The biaxial strain in the (0001) plane at which SiGe3 (P3m1) attains a prescribed volume per atom

For SiGe3 (P3m1), the biaxial strain in the (0001) plane is sought at which the volume per atom equals 21.9 Å³ within a tolerance of 0.1 Å³. The calculations use rSCAN in VASP 6.6.1. At settings other than -1.5, -0.75, 0, +0.75 and +1.5 %, no runs could be done.

The calculation at +1.5 % serves as a starting point and gives 22.7 Å³. It is known that stretching a crystal usually gives it more volume. With the current value too high, the search therefore moves to 0 %, where the result is 22.1 Å³. A linear estimate from the last two results places the target near -0.50 %. The run is made at -0.75 %, the closest available setting, and yields 21.9 Å³. The result therefore agrees with the target of 21.9 Å³ within the tolerance, and no further run is needed.